For TiAl (WC type), the question is what biaxial strain in the (0001) plane gives a density of 3.79 g/cm³, within 0.01 g/cm³. Runs at different settings were calculated in UPET 0.3.1 with PET-OMat-S. Only a fixed set of settings is available for the runs, namely -1, 0, +1 and +2 %.

The value at 0 %, the first setting tried, is 3.74 g/cm³. Because stretching a crystal usually lowers its density, and the value at this point is too low, it makes sense to move to -1 %. This run gave 3.80 g/cm³. This is within the tolerance of the target, so the search ends here.